### Solving for the pressure at which Cs2PbO3 (Cmc2_1) reaches a target density

The question is at which pressure the density of Cs2PbO3 (Cmc2_1) reaches 7.0 g/cm³. A tolerance of 0.1 g/cm³ is allowed. Calculations with PBEsol+D3 in SIESTA answer it. The search is limited to the settings 0, 1, 2 and 4 GPa.

The search begins at 0 GPa. This gives 6.7 g/cm³. The value so far is too low. We know that pressure raises the density. The next setting is therefore 1 GPa. It gives 6.8 g/cm³. The last step went the right way but not far enough. So the next run is at 4 GPa, further on. It gives 7.2 g/cm³. A straight line through the last two runs reaches the target at about 2.5 GPa. The nearest available setting is 2 GPa. It gives 7.0 g/cm³. The result is close enough to 7.0 g/cm³. No further run is needed.